### Tuning the transverse strain of FeCo2Si6 (P-3m1) by strain along [0001] under uniaxial stress

Goal: find the strain along [0001] under uniaxial stress that brings the transverse strain of FeCo2Si6 (P-3m1) to 0.685 %, give or take 0.070 %. Method: PBEsol, code: VASP 6.6.1. The setup allows runs at -2, -1, +1 and +2 % and at nothing in between.

Our first setting is +2 %. It gives -0.648 %.

The current result is too low. It helps to recall that a crystal that is stretched in one direction usually shrinks across it. Following that, we moved to +1 %, with a result of -0.338 %.

The linear estimate from the two latest results is about -2.3 %. At -2 %, the nearest available setting, the result is 0.695 %.

This is close enough to the target of 0.685 %, and the search stops after three runs.

The table below collects every run mentioned so far, kept in the order it was carried out.

| strain (%) | transverse strain (%) |
|---|---|
| 2 | -0.648 |
| 1 | -0.338 |
| -2 | 0.695 |